Finding the strain along [11-20] under uniaxial stress at which ZrN (NiAs type) has a given uniaxial stress

Exercise: at which strain along [11-20] under uniaxial stress does the uniaxial stress of ZrN (NiAs type) reach −5.556 GPa, within 0.700 GPa? We answer this with calculations using LDA in GPAW. The runs can be done at -1.5, -0.75, +0.75 and +1.5 %. No other settings are possible.

Start with −0.75 %. The calculation returns −3.510 GPa. We have a value that is too high. It is known that more stretching needs more tensile stress. This points to −1.5 % as the next setting. That run gives −7.157 GPa. The search ends without a match. The results for −1.5 % and −0.75 % lie on either side of −5.556 GPa. Both miss the tolerance. We report −1.5 %, which comes closest with −7.157 GPa. Drawing a straight line between the two results gives about −1.17 % for the target.